Which of 11 crystals of space group Pnma has a maximum zone-centre phonon frequency without LO shift of 276.8 cm⁻¹, within 10.0 cm⁻¹? Candidates are calculated one at a time with HSE06 in the unnamed plane-wave code.

For each candidate, the mean nearest-neighbour distance has been calculated before. These values are summarised in the table that follows.

| candidate | mean nearest-neighbour distance (Å) |
|---|---|
| RuSi | 2.4357 |
| CsPbBr3 | 3.1256 |
| Sc2Se3 | 2.7480 |
| LaLuO3 | 2.2416 |
| PtSi | 2.4107 |
| TiSi | 2.4666 |
| LaLuSe3 | 2.8118 |
| CsBaBr3 | 3.3082 |
| LaLuS3 | 2.6894 |
| CsGeBr3 | 2.9045 |
| NiGe | 2.3248 |

For crystals of space group Pnma, earlier results link the mean nearest-neighbour distance to the maximum zone-centre phonon frequency without LO shift. Those with a larger mean nearest-neighbour distance mostly have a lower maximum zone-centre phonon frequency without LO shift. The search makes use of this trend.

For CsGeBr3, the first candidate, the maximum zone-centre phonon frequency without LO shift is 209.1 cm⁻¹. The result is below the target. A smaller mean nearest-neighbour distance is chosen next: Sc2Se3, with 2.7480 Å, which gives 282.8 cm⁻¹. This crystal is the one that was sought. Its value matches the target of 276.8 cm⁻¹ within the tolerance.